## Finding a set effective electron mass among crystals of space group C2/m that contain selenium

This entry searches 8 crystals of space group C2/m that contain selenium for one with an effective electron mass of 0.224 mₑ, within 0.010 mₑ. Candidates are calculated one by one with PBE in VASP. The band gap of each candidate is known from earlier calculations. The table lists them.

| candidate | band gap (eV) |
|---|---|
| Pb12TeSeS10 | 0.41 |
| KNa3Se2 | 1.49 |
| Mg4ZnSe5 | 1.01 |
| TlBiTeSe | 0.39 |
| Ca4SeCI2 | 0.90 |
| LuAlSe3 | 1.25 |
| LiTl2Bi3Se6 | 0.45 |
| Cs2Ni2PdSe4 | 0.66 |

For crystals of space group C2/m that contain selenium, band gap and effective electron mass mostly rise together: a larger band gap, a larger effective electron mass. This guides which candidate comes next.

First candidate: Cs2Ni2PdSe4, with 0.955 mₑ. That is too high. So the next candidate has a smaller band gap: TlBiTeSe, with 0.39 eV. It gives 0.109 mₑ. This is too low. The next candidate is LiTl2Bi3Se6, whose band gap is larger, at 0.45 eV. It gives 0.170 mₑ. No match found. Going by the results so far and the search rule, the wanted crystal should have a band gap from 0.45 eV to 0.66 eV. No untried candidate has a band gap in this range. The closest result was 0.170 mₑ, for LiTl2Bi3Se6.